This section looks for the strain along [0001] under uniaxial stress that gives Mg8SeS7 (P3m1) a band gap of 2.62 eV, within 0.01 eV. All runs use PBEsol in GPAW 26.7.0. Calculations are available only at -1, -0.5, 0, +0.5 and +1 %.

The starting point is 0 %. There the value is 2.66 eV. The result is too high. A single run cannot show the direction. The next run is at +0.5 %, and it gives 2.62 eV. The tolerance is met. The search took two runs in total.